### How the pressure can bring Nd2TiZnO6 (P4/mmm) to a wanted mean nearest-neighbour distance

At which pressure does the mean nearest-neighbour distance of Nd2TiZnO6 (P4/mmm) come to 2.040 Å, within 0.002 Å? This question is answered here with MACE-MPA-0 calculations in MACE. Only the settings 0, 5, 10 and 15 GPa were available for the runs.

The first run, at 0 GPa, gives 2.084 Å. Physics gives a clear hint here: pressure usually brings the atoms closer together. With the value too high, the next setting to try was 5 GPa, and it produced 2.067 Å. A straight line through the last two runs reaches the target at about 12.9 GPa, so the next run was made at the nearest available setting, 15 GPa, which gives 2.039 Å. Since this result lies within the tolerance, the search was complete after three runs.

The table below lists all of the runs described above, in the order in which they were carried out.

| pressure (GPa) | mean nearest-neighbour distance (Å) |
|---|---|
| 0 | 2.084 |
| 5 | 2.067 |
| 15 | 2.039 |